Calculations in VASP 6.6.1 with PBEsol are used here. They should find the biaxial strain in the (110) plane at which TiRu (CsCl type) reaches a density of 8.57 g/cm³, within 0.01 g/cm³. We may pick from 0, +1, +2 and +3 %. No other setting can be run.

The search begins at 0 %, with a result of 8.76 g/cm³. Our value is too high. Because stretching a crystal usually lowers its density, the search moves toward +1 %. That run gives 8.67 g/cm³. A straight line through the last two runs reaches the target near +2.1 %. The closest available setting is +2 %. It gives 8.57 g/cm³. This is within the tolerance. The search ends.